### Which of the crystals that contain carbon reaches the wanted density

The aim here is to find which of 12 crystals that contain carbon has a density of 7.230 g/cm³ within 0.400 g/cm³, calculating the density with MACE-MPA-0 in MACE for one candidate at a time. The candidates are listed below together with their mean atomic mass, known in advance.

| candidate | structure | mean atomic mass (u) |
|---|---|---|
| ZrVC2 | P4/mmm | 42 |
| TaWC2 | C2/m | 97 |
| Ti3InC | Pm-3m | 54 |
| Ni2BC | Pbcm | 35 |
| NbV2B2C | P-3m1 | 38 |
| Zr3CN2 | Immm | 52 |
| VCrB7C | Pm | 19 |
| Ge3Pb4C | Amm2 | 132 |
| TiTaNbC3 | P3m1 | 60 |
| TaWC | C2/m | 126 |
| Mn3SnC | P-4m2 | 59 |
| ZrTa3C4 | C2/m | 85 |

For crystals that contain carbon, previous results indicate that the density is mostly higher when the mean atomic mass is higher, and the search made use of this.

The first calculation, for TiTaNbC3, gives a density of 9.066 g/cm³. Being too high, the result leads to ZrVC2, a candidate with a lower mean atomic mass of 42 u. Its calculation gives 6.188 g/cm³. A linear estimate based on the last two results suggests a mean atomic mass of about 49 u. The nearest remaining candidate is Zr3CN2, at 52 u, with a result of 6.968 g/cm³. This is the crystal the search was looking for, so no further candidates were examined.